Among 10 crystals of space group P-4m2, we seek one whose minimum optical phonon frequency is 61.1 cm⁻¹ within 7.0 cm⁻¹, calculating candidates one by one with RPBE in SIESTA. The search can draw on the mean atomic mass, which is known for every candidate:

| candidate | mean atomic mass (u) |
|---|---|
| Al2PN | 24.7 |
| B2PN | 16.7 |
| MoSiC2 | 37.0 |
| GaAlSb2 | 85.1 |
| HfSiC2 | 57.6 |
| Al2AsP | 40.0 |
| TaSiC2 | 58.3 |
| ZrGe2Sn | 88.8 |
| NbGe2Sn | 89.2 |
| Al2SbAs | 62.7 |

Among crystals of space group P-4m2, a higher mean atomic mass mostly goes with a lower minimum optical phonon frequency, according to earlier results. The search uses this trend to pick the next candidate.

B2PN comes first and gives 413.3 cm⁻¹.

With the result above the target, the search moves to a higher mean atomic mass and takes NbGe2Sn (89.2 u), which gives 40.6 cm⁻¹.

Joining the last two points by a straight line gives about 85.2 u as the mean atomic mass for the target. Among those left, GaAlSb2 at 85.1 u is nearest, with a result of 62.5 cm⁻¹.

This crystal meets the target of 61.1 cm⁻¹, so the search ends after three runs.